Locating a target Young's modulus among crystals that contain lithium

A Young's modulus of 28.7 GPa, to within 3.0 GPa, is the aim of a search among 14 crystals that contain lithium. Candidates are calculated one at a time with MACE-MPA-0 in MACE.

Earlier calculations give the following values of the volume per atom for the candidates.

```
candidate          volume per atom (Å³)
NaLiLu2O4 (I-4m2)                 12.46
LiNbO3 (R-3)                      11.75
Li5TaSe5 (C2/m)                   21.34
Li8TiSnO8 (Amm2)                  10.69
Li4SnO4 (P-1)                     10.88
LiZn2Ru (Heusler)                 13.81
Li2CdSiTe4 (I-4)                  31.71
LiPt (CsCl type)                  12.85
LiMgH2 (P4/mmm)                   11.68
NaLiAg2O2 (C2/c)                  14.81
LiAl4Ag3O8 (C2)                   13.02
LiCuO (Cmme)                      12.99
Li4MgRh2Pb (R3m)                  16.07
LiZr2InNi (Cmmm)                  18.66
```

For crystals that contain lithium, a larger volume per atom has mostly been found together with a lower Young's modulus. The next candidate is chosen on this basis.

The first candidate is Li5TaSe5, for which a Young's modulus of 41.5 GPa is obtained. The value lies above the target. The next candidate, Li2CdSiTe4, has a larger volume per atom (31.71 Å³) and yields 27.0 GPa. With this result, the search is concluded. This crystal meets the target.